This memo describes a search for the strain along [111] under uniaxial stress at which Au3Pt (Cu3Au type) has a transverse strain of -0.413 %, within 0.040 %. Each run is a calculation with r2SCAN in VASP. Only the settings -1, -0.5, +0.5 and +1 % can be used for the calculations.

At -1 %, the first calculation gives 0.426 %. The value so far is too high. Since a crystal that is stretched in one direction usually shrinks across it, the next run moves to -0.5 %, which gives 0.208 %.

A linear estimate from the last two runs puts the target at about +0.92 %. We run the nearest available setting, +1 %, and get -0.399 %. That is within the accepted range of the target, so the search finishes here.